Which of these 8 crystals of space group Pm that contain arsenic has a volume per atom of 27.0 Å³, within 0.3 Å³? We find out by running PBE in VASP on one candidate at a time. The mean atomic mass is known for each crystal, and we list it below:

```
candidate  mean atomic mass (u)
Ga4As3P                    66.8
Al4As3N                    43.3
In5Sb3As2                 108.9
Al5GaAs6                   54.5
Ga4AsP3                    55.8
GaAl3As4                   56.3
Ga4AsN3                    49.5
In5Sb2As3                 104.2
```

Among crystals of space group Pm that contain arsenic, a higher mean atomic mass mostly goes with a larger volume per atom, judging by earlier results. That guides our choice here. We begin with GaAl3As4 and get 23.6 Å³. Too low. We move to a higher mean atomic mass and take Ga4As3P, whose mean atomic mass is 66.8 u. It gives 23.0 Å³. The result for Ga4As3P moves away from the target, against the rule of thumb, so mean atomic mass is not all that matters. We keep searching. Since we're below the target, we try In5Sb2As3, with its higher mean atomic mass of 104.2 u. It gives 26.2 Å³. The result is below the target, so we go for a higher mean atomic mass. With In5Sb3As2, at 108.9 u, we get 26.9 Å³. This crystal fits 27.0 Å³, and the search ends here after four runs.